A prescribed maximum zone-centre phonon frequency without LO shift for TiH2 (fluorite) and the pressure required to reach it

It is asked at which pressure the maximum zone-centre phonon frequency without LO shift of TiH2 (fluorite) reaches 1326.31 cm⁻¹, within 3.00 cm⁻¹. The question is answered by calculations with PET-OMAD-S in UPET. The settings open to calculation are restricted to 0, 2, 4 and 6 GPa.

A value of 1341.15 cm⁻¹ results from the first run, at 2 GPa. Because the value is too high and the direction of the required change is not yet known, a second calculation is performed at 0 GPa. The result is 1328.30 cm⁻¹. The deviation from the target of 1326.31 cm⁻¹ is within the tolerance, so the search stops here, after two runs in all.